# Finding a crystal with a chosen minimum direct gap among crystals that contain sulfur

The target is a minimum direct gap of 1.3 eV, within 0.1 eV, among 11 crystals that contain sulfur. Calculations with PBE in ABINIT were done for one candidate at a time. The geometries come from an earlier relaxation with PBEsol. For each candidate, the known mean atomic mass is shown in the table below.

```
candidate       structure  mean atomic mass (u)
ZnCd5S6                R3                 68.32
MgZn2S3               R3m                 41.87
KYS2                 R-3m                 48.03
Mg2SeS                R3m                 39.91
Mg3CdSe2S2           Cmm2                 50.92
Ba3Ta4Pb3S16         C2/m                 87.32
TiSn3S8              R-3m                 55.04
Al2PbS4              Cccm                 55.63
Ba3V4Pb3S16          C2/m                 67.32
ZnS           zinc blende                 48.72
Zn3HgS4             P-4m2                 65.62
```

Previous results indicate that, for crystals that contain sulfur, those with a higher mean atomic mass tend to have a smaller minimum direct gap. I used this to select the candidates.

For the first candidate, Mg3CdSe2S2, the minimum direct gap is 2.2 eV. As this is too high, a crystal with a higher mean atomic mass was needed, and Ba3V4Pb3S16, at 67.32 u, gives 1.1 eV. Based on a straight line through the last two results, the mean atomic mass needed is about 64.34 u. The closest remaining candidate is Zn3HgS4 (65.62 u), giving 1.2 eV. This lies close enough to the target of 1.3 eV, so the search ended with this crystal after three runs.